## Finding the pressure that gives ZrAl3 (I4/mmm) a chosen lattice parameter c

The question is which pressure gives ZrAl3 (I4/mmm) a lattice parameter c of 16.56 Å, with a tolerance of 0.03 Å. Runs with r2SCAN in VASP settle it. We can run the calculation only at 0, 5, 10 and 15 GPa.

We begin at 5 GPa and obtain 16.96 Å. So far the value is too high. Given that pressure usually shortens the lattice parameters, the search turns to 10 GPa, where the calculation yields 16.74 Å.

Drawing a straight line through the last two results, we expect the target at about 14.1 GPa. The nearest setting we can use is 15 GPa, which yields 16.55 Å. This meets the target 16.56 Å within the tolerance and ends the search after three runs.